Screening crystals of three elements for a target bulk modulus

In this section, 14 crystals of three elements were searched for one with a bulk modulus of 239 GPa to within 7 GPa. The runs were made one after another with PET-OMat-S in UPET 0.3.1. The mean nearest-neighbour distance of each candidate was known from earlier calculations and is listed in the following table.

```
candidate            mean nearest-neighbour distance (Å)
GaCuAg (P3m1)                                       2.64
IrMoO5 (Amm2)                                       1.90
La5Pb3Br (P6_3/mcm)                                 3.29
LaLuFe4 (F-43m)                                     2.73
FeNiPt2 (P3m1)                                      2.56
CoIr2Si6 (P-3m1)                                    2.38
Ni6PtRu (Pmm2)                                      2.53
MnWB8 (P2/m)                                        1.84
SiGeSn3 (Pm)                                        2.63
La3InB (Pm-3m)                                      2.89
Al4CuRu (P4/mmm)                                    2.52
Ge5Se3S2 (R-3m)                                     2.78
Li2NiAs2 (Cmcm)                                     2.53
Ta3Nb5P8 (P3m1)                                     2.55
```

Previous results had indicated that, among crystals of three elements, a larger mean nearest-neighbour distance usually meant a lower bulk modulus, and candidates were chosen with this in view.

1. The first crystal calculated was SiGeSn3. Its bulk modulus came out at 44 GPa.
2. Too low a value led to MnWB8, whose mean nearest-neighbour distance of 1.84 Å was smaller. The calculation gave 238 GPa.

The crystal examined last was accordingly the one being looked for.